# Crystals that contain copper and their longitudinal speeds of sound: finding the one we needed

The question was which of 14 crystals that contain copper had a longitudinal speed of sound of 4.00 km/s, within 0.08 km/s. We calculated the longitudinal speed of sound one candidate at a time, with PBEsol in VASP 6.6.1. The table below gave the volume per atom for every candidate, taken from earlier calculations.

```
candidate      structure  volume per atom (Å³)
CdCuO2             P-4m2                 11.73
CuPd2Sn           P4/mmm                 15.08
MgCuP             P4/nmm                 14.79
Sc2CuRu           P4/mmm                 16.16
CuAsN2             I-42d                 11.11
Ba2CuClO2           R-3m                 24.23
ZnCu2SiSe4         I-42m                 20.81
AlGaCu2Te4           I-4                 26.87
AlCuGe      half-Heusler                 16.52
InCu7O4             C2/m                 13.94
CuSe2               Pa-3                 18.45
Y3Cu2Au            P-3m1                 20.95
AlInCu2O4           R-3m                 11.76
ZnCu2SiS4            I-4                 17.59
```

For crystals that contain copper, earlier results suggested that when the volume per atom was larger, the longitudinal speed of sound was mostly lower. That steered the choice.

The search began with CuAsN2, at 6.46 km/s. It was too high, so we went for a crystal with a larger volume per atom. That was AlGaCu2Te4, at 26.87 Å³, and it came out at 4.02 km/s. So this crystal was the one, and the search ended.